## Which of the single layers meets a target ionisation energy

Target: an ionisation energy of 5.231 eV, within 0.070 eV. Candidates: 8 single layers. Method: PBE0@PBE in GPAW 26.7.0, one candidate per run. The geometries used here were relaxed with r2SCAN+rVV10 in an earlier step. For each candidate, the band gap from earlier calculations is as follows:

| candidate | band gap (eV) |
|---|---|
| MoO3 | 4.1 |
| CdI2 | 4.1 |
| Ge2Bi2Se5 | 1.6 |
| GeS | 3.1 |
| WTe2 | 2.2 |
| Ge2Sb2S5 | 1.5 |
| GeH | 2.7 |
| SnO | 4.1 |

The choice draws on earlier results for single layers: there, a larger band gap usually comes with a higher ionisation energy.

For GeH, the first candidate, the ionisation energy comes out as 5.545 eV.

This is too high, so the next candidate has a smaller band gap: WTe2, at 2.2 eV. It gives 5.241 eV.

With this result, the crystal sought is found after two runs.